For Ti (hcp), the thickness of a film with (10-11) faces is sought at which the density of states near the Fermi level equals 0.556 states/eV per atom within a tolerance of 0.005 states/eV per atom. The calculations use HISS in the unnamed plane-wave code. All calculations use structures relaxed beforehand with r2SCAN. At settings other than 6.6, 11, 15.4 and 19.8 Å, no runs could be done.

A first run is made at 15.4 Å. It gives 0.568 states/eV per atom. The value lies above the target. To establish the direction of change, a further run is made at 6.6 Å, which yields 0.866 states/eV per atom. Since the result departed from the target, the direction is reversed and the next run is at 19.8 Å. It yields 0.555 states/eV per atom. This lies within the tolerance, and the search ends after three runs.